# Setting biaxial strain in the (001) plane to reach a chosen volume per atom in Fe3Ni2 (Fmmm)

The aim is to find the biaxial strain in the (001) plane at which Fe3Ni2 (Fmmm) attains a volume per atom of 10.934 Å³ (tolerance 0.009 Å³). Calculations with PBEsol in VASP are used to answer this. The admissible settings are limited to -0.5, 0, +0.5 and +1 %.

Starting at 0 %, the value obtained is 10.812 Å³. At this stage the result is too low. It is known that stretching a crystal usually gives it more volume. The search therefore moves to +1 %, where the value is 10.928 Å³. The target is thereby reached within the tolerance, which ends the search after a total of two runs.